## Pressure required for a target maximum zone-centre phonon frequency without LO shift in ZnO (wurtzite)

Calculations with PBEsol, carried out in Quantum ESPRESSO, were used to determine the pressure at which the maximum zone-centre phonon frequency without LO shift of ZnO (wurtzite) equals 572.67 cm⁻¹ within 3.00 cm⁻¹. Calculations are available only at the following settings: 0, 4, 8 and 12 GPa.

The search begins at 0 GPa, where the result is 535.01 cm⁻¹.

A value that is too low at the outermost setting leaves only one direction open. This was the outcome of the first run, and the search continued with 8 GPa, which gave 572.32 cm⁻¹. As the result falls within the tolerance, the search is complete.